Using MACE 0.3.16 with MACE-MPA-0, we search for the biaxial strain in the (001) plane at which Mn2ZnSe4 (spinel) reaches a mean nearest-neighbour distance of 2.515 Å, within 0.001 Å. Calculations are available only at the following settings: -1.2, 0, +1.2 and +2.4 %.

The first run, at +2.4 %, gives 2.518 Å.

The value so far is too high. Since stretching a crystal usually moves its atoms apart, the next setting should lie on the side this indicates, so we try 0 %. It gives 2.513 Å.

A straight line through the last two runs reaches the target at about +1.0 %. The nearest available setting is +1.2 %, which gives 2.515 Å.

With this, the target of 2.515 Å is met within the tolerance, and the search is complete.